### A search over crystals that contain oxygen for a set band gap

Which crystal has a band gap of 4.237 eV, within 0.200 eV? There are 15 crystals that contain oxygen to choose from. We calculate the band gap for one at a time, with vdW-DF-cx in SIESTA. The atomic positions and cells had already been relaxed with LDA.

We start from the mean atomic mass, which is known for all candidates:

```
candidate,structure,mean atomic mass (u)
Zr3O,R32,72.42
LaYNb2O8,C2,45.13
Sc3GaO6,R-3,30.06
SrLaCuO4,I4mm,50.58
TaNO,P2_1/c,70.32
BaTiO3,Amm2,46.64
Ba3TiO5,I4/mcm,59.98
LaYSc2O6,Cm,41.37
Ba3VO5,I4/mcm,60.33
NaLiTaNbO6,R3,39.98
ZrTiO4,Cmmm,33.85
Sc3GaO6,R3,30.06
LaYTaNbO8,C2,52.47
BaSrZr2O6,Amm2,50.34
Li2NbBiO6,R-3,41.18
```

Earlier results for crystals that contain oxygen show that those with a higher mean atomic mass mostly have a smaller band gap. We use this to choose the next candidate.

Start with Li2NbBiO6. Its band gap is 1.488 eV.

The value is below the target. The next candidate should have a lower mean atomic mass. We take Sc3GaO6 (R-3), whose mean atomic mass is 30.06 u. The result is 4.254 eV.

This crystal is the one we were looking for.